Reaching a set volume per atom in ZrN (rock salt) by varying the biaxial strain in the (001) plane

Which biaxial strain in the (001) plane puts the volume per atom of ZrN (rock salt) at 11.66 Å³, within 0.03 Å³? Calculations with r2SCAN in the unnamed code settle it. Runs are only available at -3, -2, -1 and 0 %.

The first run, at 0 %, gives 12.06 Å³. The value is too high, and since stretching a crystal usually gives it more volume, the next run uses -1 %. It gives 11.87 Å³.

A straight line through the last two runs reaches the target at about -2.1 %. The nearest available setting is -2 %, which gives 11.68 Å³. That is close enough, so the search stops after three runs.